We want the pressure at which Zr2N2O (I4/mmm) has a maximum zone-centre phonon frequency without LO shift of 803 cm⁻¹, to within 2 cm⁻¹. To find it we run LDA in CP2K at several settings. Only 0, 1.5, 3 and 4.5 GPa are available as settings for a run.

Starting point: 0 GPa, which gives 778 cm⁻¹.

The first run sat at one end of the available range and came out too low, so only settings on one side remain. The next run uses 1.5 GPa and gives 791 cm⁻¹.

The linear estimate from the two latest results is about 2.9 GPa. At 3 GPa, the nearest available setting, the result is 803 cm⁻¹.

The result lies within the tolerance, and we stop the search at this point.